The target is a lattice parameter a of 12.12 Å (within 0.07 Å) for Sn4Se7S (C2). Calculations with PET-MAD-S 1.6 in UPET locate the required share of Sn replaced by Si. Within this study, simulations are restricted to 0, 25, 50, 75 and 100 %.

We start at 50 % and obtain 11.43 Å.

Below target after one run, the search continues at 0 %, with a result of 12.13 Å. The result agrees with the target of 12.12 Å within the tolerance, and the search is complete.